Search among crystals that contain lutetium for a wanted minimum direct gap

This search went through 12 crystals that contain lutetium to find one with a minimum direct gap of 4.151 eV, within 0.200 eV, with the minimum direct gap obtained for each candidate in turn from HSE06 calculations in the unnamed plane-wave code. The geometries came from an earlier relaxation with PBEsol.

The following table lists the mean atomic mass, already known for each candidate.

```
candidate              mean atomic mass (u)
LuTaO4 (P2_1)                            70
LuNiSb (half-Heusler)                   118
Lu2MgHfO6 (R3)                           65
LuScTa2O8 (Cm)                           59
LuYO2F2 (R3m)                            56
LuNbO4 (P-4m2)                           55
LuBi2ClO4 (P4/mmm)                       87
LuHO2 (Pa-3)                             52
LaLuAl2O6 (I-42m)                        46
BaLuIO2 (Cmcm)                           94
LaLu3O6 (P3m1)                           76
LuGaO3 (C2/m)                            59
```

Among crystals that contain lutetium, earlier results indicated that the minimum direct gap was mostly smaller where the mean atomic mass was higher. The search was guided by this.

The calculation for the first candidate, Lu2MgHfO6, gave 6.344 eV. Since the value was too high, the next candidate had a higher mean atomic mass. This was BaLuIO2, with a mean atomic mass of 94 u, and it gave 4.151 eV. That result matched 4.151 eV within the tolerance, so the search stopped after two runs.